**Finding the biaxial strain in the (001) plane that gives BaAg2GeS4 (I-42m) a chosen band gap**

Using HSE06@PBE in GPAW 26.7.0, we look for the biaxial strain in the (001) plane that brings the band gap of BaAg2GeS4 (I-42m) to 1.33 eV, within 0.01 eV. The crystal structures were relaxed beforehand with PBEsol, a different method from the one used for these calculations. The runs can only be made at the following settings: 0, +1, +2 and +3 %.

We start at 0 %. This gives 1.60 eV.

The first run was made at an extreme setting, and the result was above the target. This leaves settings on one side only. We therefore try +1 % next and obtain 1.49 eV.

From the last two runs, a linear estimate gives about +2.5 %. The run at +2 %, the nearest setting available, yields 1.40 eV.

The last two runs define a straight line, which crosses the target at about +2.8 %. At +3 %, the nearest available setting, the result is 1.33 eV.

This meets the tolerance, and the search finishes.